### Which biaxial strain in the (0001) plane gives GaAlN2 (R-3m) the wanted in-plane stress

At which biaxial strain in the (0001) plane does the in-plane stress of GaAlN2 (R-3m) reach 12.469 GPa, within 1.000 GPa? We answer this with LDA calculations in GPAW 26.7.0. Only the settings -2, -1, +1 and +2 % are available for runs.

At +1 %, the first calculation yields 6.676 GPa.

The current result is too low, and more stretching needs more tensile stress. The next run therefore uses +2 % and yields 12.786 GPa.

The target of 12.469 GPa is met within the tolerance, so no further run is needed.

By interpolation, the runs give about +1.95 % as the setting for exactly 12.469 GPa.